Notes on pressure and the target band gap of AlN (wurtzite)

Goal for AlN (wurtzite): find the pressure that gives a band gap of 4.421 eV, to within 0.040 eV. Runs are done in Elk at the PW91 level. Relaxation of the structures was done separately, with PBEsol, before the runs listed here. The available settings are 0, 5, 10, 15 and 20 GPa, and no others can be run.

Run 1, at 20 GPa, yields 4.918 eV. Too high on the first run, which already used an extreme setting. The remaining choices all lie on one side. Trying 10 GPa: 4.594 eV.

The last two runs, joined by a straight line, put the target near 4.7 GPa. Next is 5 GPa, the nearest available, with 4.412 eV. Target reached, and the search ends after three runs.